# Screening crystals of space group P-6m2 for a target Fermi velocity

Among 14 crystals of space group P-6m2, which one has a Fermi velocity equal to 4.3 ×10⁵ m/s, to within 0.2 ×10⁵ m/s? We answer this by calculating the Fermi velocity of candidates in turn, using PW91 in FLEUR MaX-R8.1. The crystal structures had been relaxed beforehand with PBEsol.

The known mean atomic masses of the candidates are these.

```
candidate  mean atomic mass (u)
ZrWN2                      75.8
ZrMoN2                     53.8
NbMoN2                     54.2
CuPd2Bi                   121.3
HfVN2                      64.4
HfNbN2                     74.9
InCuPd2                    97.8
Co2SO                      41.5
HfTaN2                     96.9
CuPd2Sn                    98.8
CuPd2Sb                    99.5
ZrCrN2                     42.8
CuAgN                      61.8
TiMoN2                     43.0
```

We are guided by earlier results for crystals of space group P-6m2: within this group, a higher mean atomic mass mostly goes with a higher Fermi velocity.

Take Co2SO first. Its calculated Fermi velocity is 1.9 ×10⁵ m/s. The target has not been reached, and so the next choice is ZrWN2, with a higher mean atomic mass (75.8 u). This gives 3.0 ×10⁵ m/s. A linear estimate from the last two results points to a mean atomic mass of roughly 116.3 u. Among those not yet tried, CuPd2Bi lies nearest with 121.3 u, and we obtain 6.7 ×10⁵ m/s. A straight line through the last two results puts the target at a mean atomic mass of about 91.8 u. Of the candidates left, HfTaN2 (96.9 u) comes nearest, and it gives 4.9 ×10⁵ m/s. The search closes without a result. Both the rule used to choose candidates and the values computed so far point to a mean atomic mass in the interval from 75.8 u to 96.9 u, and no candidate left untested lies in it. Of the crystals examined, HfTaN2 came closest, at 4.9 ×10⁵ m/s.